# Search over strain along [0001] under uniaxial stress for a target uniaxial stress in Cr3Mo3Si2 (R32)

Calculations with PBEsol in VASP 6.6.1 determine at which strain along [0001] under uniaxial stress the uniaxial stress of Cr3Mo3Si2 (R32) comes to −5.9 GPa within 1.0 GPa. The available settings are limited to -3, -1.5, +1.5 and +3 %.

The first run, at +1.5 %, gives 5.0 GPa. We know that more stretching needs more tensile stress. As the present value is too high, the search continues with −1.5 % and obtains −5.3 GPa. This lies within the tolerance of the target, and the search ends here.